This search determined the strain along [1-100] under uniaxial stress at which the mean nearest-neighbour distance of MgCdGeSnO6 (R3) equalled 1.9733 Å within 0.0004 Å, using PBEsol in the unnamed plane-wave code. Calculations could be carried out only at -2, -1, 0, +1 and +2 %.

The search began at 0 %, where the calculation gave 1.9712 Å. It was known that stretching a crystal usually moves its atoms apart. As the value was too low, +1 % was chosen next, and it gave 1.9721 Å.

A linear estimate from the last two runs gave about +2.3 %, and the calculation was therefore made at +2 %, the nearest setting, yielding 1.9732 Å. With this value inside the tolerance, the search was complete after three runs.